## Searching crystals that contain tungsten for a crystal with a chosen formation energy

One of 15 crystals that contain tungsten is wanted with a formation energy of −0.970 eV/atom, within 0.100 eV/atom. Candidates are calculated one at a time with LDA, using VASP. The mean atomic mass of all candidates is already available and is shown below.

```
candidate	mean atomic mass (u)
NbWSe2S2 (P3m1)	83.1
WPI (P-6m2)	113.9
NbWSi4 (C2/m)	64.8
ZrHfTa2W2 (Pmma)	166.5
ReW2O9 (P-3m1)	58.2
TaCr2W2 (I4/mmm)	130.5
W2MoGe6 (C222)	99.9
RuW (WC type)	142.5
ZrZn6W (P4/mmm)	83.4
WMoSe6 (P4/mmm)	94.2
Cu5W (R-3c)	83.6
NbV2W3 (Cmmm)	124.4
WMoS4 (P-6m2)	68.0
Nb4WCN4 (P3m1)	62.4
Li4WO4 (I4/mmm)	30.6
```

The choice is guided by a trend seen in earlier results for crystals that contain tungsten: those with a higher mean atomic mass mostly have a higher formation energy as well.

The search starts with TaCr2W2, which gives 0.079 eV/atom. The value lies above the target. A lower mean atomic mass is needed, and Cu5W, with 83.6 u, gives 0.337 eV/atom. Contrary to the rule of thumb, Cu5W lands further from the target, a reminder that the mean atomic mass does not tell the whole story. The search continues from here. Being too high, the result points towards a lower mean atomic mass, so Li4WO4 is tried next. Its mean atomic mass is 30.6 u, and it yields −2.160 eV/atom. On a linear estimate from the last two results, the target lies at a mean atomic mass near 55.9 u. ReW2O9, with 58.2 u, is the closest of the remaining crystals and gives −2.301 eV/atom. ReW2O9 breaks the rule of thumb by moving away from the target, so more than the mean atomic mass must be at work. The search continues nonetheless. Being too low, the result points towards a higher mean atomic mass, so ZrZn6W is tried next. Its mean atomic mass is 83.4 u, and it yields −0.111 eV/atom. Joining the last two results with a straight line points to a mean atomic mass of about 73.5 u. Among those still untried, WMoS4 (68.0 u) is nearest, and its result is −1.059 eV/atom. That is within the tolerance, so this crystal is the one the search was looking for, found after six runs.